# Selecting a crystal from crystals that contain sodium by its transverse speed of sound

Which of 13 crystals that contain sodium has a transverse speed of sound of 2.964 km/s, to within 0.050 km/s? To answer this, the transverse speed of sound is calculated candidate by candidate with PBEsol, using GPAW 26.7.0.

The following table lists the mean atomic mass of each candidate, which is already known.

```
candidate          structure  mean atomic mass (u)
NaMnH3      cubic perovskite                  16.2
NaSnN                 P6_3mc                  51.9
NaBH4               P4_2/nmc                   6.3
K7NaS4                 P-43m                  35.4
K3NaTe2O6                P-3                  41.0
K2Na2PCl              Pmn2_1                  31.8
NaYS2                   R-3m                  44.0
NaBeBi              P6_3/mmc                  80.3
Na2BrCl               P4/mmm                  40.3
NaBr               rock salt                  51.4
NaGa2AgSe4               I-4                  73.3
NaLiCl2               P4/mmm                  25.2
BaNa2S2                P-3m1                  49.5
```

Among crystals that contain sodium, a higher mean atomic mass has in earlier results mostly gone together with a lower transverse speed of sound. The search uses this to decide which candidate to try. As the first candidate we take NaGa2AgSe4. Its transverse speed of sound comes out at 1.542 km/s. Because the last result is too low, we move to NaLiCl2, whose mean atomic mass of 25.2 u is lower. The calculation yields 2.941 km/s. This lies within the tolerance around the target of 2.964 km/s, so this crystal is the one sought, found after two runs.